The task is to pick from 9 crystals of space group Fm-3m one whose elastic constant C11 is 328.85 GPa, to within 9.00 GPa. I run LDA calculations in SIESTA 5.4.2 for one candidate after another. From earlier calculations, the candidates have the following volumes per atom.

```
candidate,volume per atom (Å³)
Na3Bi,25.91
TiSnH6,13.09
Ba2TiSnO6,13.05
Li3In,16.84
Li3As,13.63
AlAg3,15.70
TiSnF6,18.63
TiSnCl6,32.29
Ba2CaMoO6,14.14
```

I choose using a trend from earlier results for crystals of space group Fm-3m: where the volume per atom is larger, the elastic constant C11 is mostly lower. I start with Li3As, whose elastic constant C11 comes out as 71.43 GPa. To bring the value up I need a smaller volume per atom, so I calculate Ba2TiSnO6 (13.05 Å³) and find 325.78 GPa. With this I have found the crystal for the target of 328.85 GPa after two runs.